The change in volume per atom of Cd2AsCl (P3m1) is calculated at several values of pressure with PBEsol in VASP 6.6.1, until it reaches −5.3 % to within 0.6 %. The settings open to calculation are limited to 1.5, 3, 4.5 and 6 GPa.

A first run at 4.5 GPa yields −15.2 %. The value is below the target. One run alone does not indicate the direction, so a second is made at 1.5 GPa, giving −5.0 %. That is close enough to the target of −5.3 %, and the search stops after two runs. By interpolation, a value of exactly −5.3 % corresponds to about 1.59 GPa.